A survey of crystals of space group P6_3mc that contain sulfur for a chosen minimum optical phonon frequency

The question here is which of 8 crystals of space group P6_3mc that contain sulfur has a minimum optical phonon frequency of 28.8 cm⁻¹, within 0.4 cm⁻¹, with the minimum optical phonon frequency calculated for one candidate at a time at the PET-OMat-S+D3(BJ) level in UPET.

Previous calculations have established the volume per atom for each candidate, and the table that follows gathers these results.

```
candidate  volume per atom (Å³)
Ga2SeS                   23.043
Al2SeS                   22.952
ZnS                      19.469
In2SeS                   27.898
GaInS2                   23.834
ZnIn2S4                  22.739
SnSeS                    24.212
GeSeS                    21.151
```

Earlier results for crystals of space group P6_3mc that contain sulfur show that those with a larger volume per atom mostly have a lower minimum optical phonon frequency, and this trend guided the choice of candidates.

The first calculation, for Ga2SeS, returns 19.8 cm⁻¹. Because the last value is too low, GeSeS is chosen next for its smaller volume per atom of 21.151 Å³, yielding 28.9 cm⁻¹. The calculation for GeSeS gives 28.9 cm⁻¹, which meets the target, so two runs suffice.